The question is which of 13 crystals that contain germanium has a maximum zone-centre phonon frequency without LO shift of 299.3 cm⁻¹, within 20.0 cm⁻¹. The maximum zone-centre phonon frequency without LO shift is calculated for one candidate at a time, with PBEsol in the unnamed plane-wave code. Before the search, the mean atomic mass is known for all candidates. Here are the values.

<table>
<tr><th>candidate</th><th>mean atomic mass (u)</th></tr>
<tr><td>GaNi4Ge3 (Im-3m)</td><td>65</td></tr>
<tr><td>GeSb2S4 (I-4m2)</td><td>63</td></tr>
<tr><td>ZrTiGe2 (P-6m2)</td><td>71</td></tr>
<tr><td>Cu2GeSe2S (Imm2)</td><td>65</td></tr>
<tr><td>Ti2SiGe (Pmmm)</td><td>49</td></tr>
<tr><td>Ti4InGeC2 (P-6m2)</td><td>50</td></tr>
<tr><td>CuAgGe2 (P-3m1)</td><td>79</td></tr>
<tr><td>TaVGe (I4/mmm)</td><td>102</td></tr>
<tr><td>Si3Ge2PbC2 (P3m1)</td><td>58</td></tr>
<tr><td>PtSiGe (half-Heusler)</td><td>99</td></tr>
<tr><td>ZnCu2GeSe4 (I-4)</td><td>73</td></tr>
<tr><td>Mg2SiGeO6 (C2/m)</td><td>25</td></tr>
<tr><td>HfNiGe (P6_3mc)</td><td>103</td></tr>
</table>

Earlier results for crystals that contain germanium help here. In them, mean atomic mass and maximum zone-centre phonon frequency without LO shift mostly move in opposite directions. The choice of candidate follows from this. The first crystal tried is HfNiGe. The result is 262.6 cm⁻¹. The value lies below the target. So the next candidate should have a lower mean atomic mass. We take PtSiGe, whose mean atomic mass is 99 u. The result is 256.2 cm⁻¹. PtSiGe did not bring the value closer to the target. The rule of thumb fails in this case. So the mean atomic mass does not settle everything. We go on with the search. Since the result is too low, the next candidate has a lower mean atomic mass. It is CuAgGe2, whose mean atomic mass is 79 u. The calculation gives 219.7 cm⁻¹. The result for CuAgGe2 moved away from the target. This goes against the rule of thumb. So the mean atomic mass is not all that counts. The search goes on. Since the result is too low, the next candidate has a lower mean atomic mass. It is ZrTiGe2, whose mean atomic mass is 71 u. The calculation gives 310.8 cm⁻¹. This crystal meets the target within the tolerance. No further candidates are needed.